The question is at which biaxial strain in the (0001) plane the mean nearest-neighbour distance of WMo2N3 (P-3m1) reaches 2.175 Å, within 0.001 Å. I answered it with PET-OMAD-S calculations in UPET. I can only run the calculations at 0, +1, +2 and +3 %, so the answer has to come from one of those settings.

First I tried 0 %. That gives 2.158 Å. The current value is too low. I went to +1 % because stretching a crystal usually moves its atoms apart, and that run returned 2.163 Å.

Fitting a straight line to the last two points puts the target near +3.4 %, so I ran the closest available setting, +3 %, and got 2.175 Å. That is within the tolerance, so I stopped there.